# Search for a target density among crystals of space group P-3m1

Among 15 crystals of space group P-3m1, a crystal with a density of 7.21 g/cm³, within 0.20 g/cm³, was sought by calculating the density of one candidate after another with LDA in SIESTA.

Each candidate's mean atomic mass, which is known in advance, appears in the following table.

```
candidate  mean atomic mass (u)
Sc2SeS2                   46.60
GeBi4Te7                 150.15
VMoN2                     43.73
MgPb2S3                   89.15
ZrCu2P2                   56.05
TaSn2Te6                 131.55
ZrSn2S6                   57.89
CaLi2SiO4                 18.25
ScGaN2                    35.67
Mg2CdBi2                 115.80
Sc2Ge2S5                  43.94
CrMo2N3                   47.65
Ti3TaSe8                  79.69
Ga4GeTe7                 103.73
Si3H                      21.32
```

The choice was guided by earlier results for crystals of space group P-3m1, in which a higher mean atomic mass usually accompanied a higher density. For ZrSn2S6, the first crystal calculated, the density is 4.46 g/cm³. As the value is below the target, Ga4GeTe7 is chosen next for its higher mean atomic mass of 103.73 u, and it gives 6.71 g/cm³. A linear estimate from the two latest results places the target near a mean atomic mass of 113.92 u. The nearest remaining crystal is Mg2CdBi2 (115.80 u), which yields 6.95 g/cm³. Drawing a straight line through the last two points suggests a mean atomic mass of roughly 128.88 u, and TaSn2Te6, at 131.55 u, is the closest candidate left. Its value is 7.75 g/cm³. The search ended without a match. Taken together, the results and the rule that guided the search place the sought crystal at a mean atomic mass between 115.80 u and 131.55 u, yet none of the remaining candidates falls within that interval. The closest value obtained was that of Mg2CdBi2, at 6.95 g/cm³.